The pressure is varied until the volume per atom of Zr2I3Br3 (Pm) comes to 32.47 Å³, within 0.10 Å³. The runs use PBE+D3(BJ) in VASP. A run can be set up at 0, 0.5, 1 and 1.5 GPa, but not at any other setting.

The first setting is 0 GPa, and it gives 33.84 Å³. So far the result is too high. It is known that pressure lowers the volume per atom. This points to 1 GPa as the next setting, which gives 31.70 Å³. A linear estimate from the last two runs points to about 0.64 GPa. The closest setting on offer is 0.5 GPa. It gives 32.53 Å³. That meets the target within the tolerance, so the search finishes with three runs.

Below is a summary of all the runs, kept in the order in which they were done.

```
pressure (GPa)  volume per atom (Å³)
0                              33.84
1                              31.70
0.5                            32.53
```